Selecting from crystals that contain phosphorus by their Young's modulus

Among 12 crystals that contain phosphorus, which one reaches a Young's modulus of 122.3 GPa within 10.0 GPa? The Young's modulus is calculated for a single candidate at a time, using PET-OMat-S in UPET 0.3.1. The following table summarises what earlier calculations tell us about the volume per atom of each candidate.

| candidate | volume per atom (Å³) |
|---|---|
| Ba4Zn2Bi2AsP (Cm) | 34.70 |
| Ta2Nb3P5 (P-6m2) | 16.10 |
| TaCrP8 (C2) | 16.07 |
| Sr3PCl3 (Pm-3m) | 31.69 |
| La2PN (P4/mmm) | 23.56 |
| AlGa2BP2N2 (Pm) | 13.81 |
| Ca2PH (P3m1) | 24.69 |
| In4AsP3 (P-43m) | 27.22 |
| B12AsP (R3m) | 9.04 |
| Ga3SbAsP (Imm2) | 24.77 |
| Al2Ga2SbAs2P (Aem2) | 24.40 |
| MgCuPI (P4/mmm) | 20.84 |

Previous results for crystals that contain phosphorus point to a simple trend, in which those with a larger volume per atom mostly have a lower Young's modulus. The choice of candidates follows this trend. The first candidate is Ga3SbAsP, and its Young's modulus comes out as 87.4 GPa. To bring the result up, we choose La2PN, whose volume per atom is smaller at 23.56 Å³. The calculation gives 128.9 GPa. This is the crystal we were looking for, and the search ends here.